Question: which of these 12 crystals that contain strontium reaches a formation energy of −2.39 eV/atom, within 0.10 eV/atom? I answer it by calculating candidates one by one with PBE in CP2K.

Known in advance is the mean atomic mass of each candidate, as follows.

| candidate | mean atomic mass (u) |
|---|---|
| Sr2Zr2S3O3 (Pmmm) | 50.2 |
| Sr2HfTiO6 (Fm-3m) | 49.8 |
| BaSrHf6O12 (R3m) | 74.4 |
| SrNiPt (Imma) | 113.8 |
| SrZrTiPbO6 (I-4) | 53.0 |
| Sr6SiGeO2 (Imm2) | 65.8 |
| BaSrIrO4 (I4mm) | 68.7 |
| Sr2TiSnO6 (Pmm2) | 43.8 |
| BaSrZrTiO6 (I-4) | 46.0 |
| K2Ba3Sr2Ca (R3m) | 88.2 |
| SrTi2PbO6 (I4mm) | 48.7 |
| SrInP (P-6m2) | 77.8 |

In earlier results for crystals that contain strontium, the formation energy is mostly higher when the mean atomic mass is higher. This tells me which candidate to try.

1. First I calculate SrTi2PbO6: −2.73 eV/atom.
2. Since that falls short, I pick Sr2Zr2S3O3, with the higher mean atomic mass of 50.2 u. Its result is −2.33 eV/atom.

This crystal is the answer, and I need no further candidates.